Which of 15 crystals of three elements has a formation energy of −0.5088 eV/atom, within 0.0700 eV/atom? We calculate the formation energy one candidate at a time with SCAN+rVV10 in VASP. For each candidate, we already know the volume per atom from previous calculations. The table collects these values.

```
candidate  structure  volume per atom (Å³)
HfCuN2          P3m1                 11.49
AgPd2Sn       P4/mmm                 16.56
GaInO3        Cmc2_1                 12.25
GaIn3As4       P-43m                 26.50
Sb2Te2Se3       C2/m                 32.65
MgHfN2      I4_1/amd                 10.92
Pt3Te4Se2         R3                 22.97
GaGeTe3        P-31m                 29.86
GaAu5P        P4/mmm                 17.15
NbAl5Pt2      I4/mmm                 15.00
MgNbPt2       P4/mmm                 15.24
AlGaTe5          I-4                 31.57
Mg4Te3S           Cm                 30.22
TiTa3Si8        C222                 14.17
In4BiAs3       P-43m                 30.15
```

For crystals of three elements, earlier results link a larger volume per atom to a higher formation energy in most cases, and we pick candidates accordingly.

For MgNbPt2, the first candidate, we get −0.9676 eV/atom.

Too low, so we pick Pt3Te4Se2, with a larger volume per atom of 22.97 Å³, and get −0.5041 eV/atom.

Pt3Te4Se2 gives −0.5041 eV/atom and so meets the target of −0.5088 eV/atom.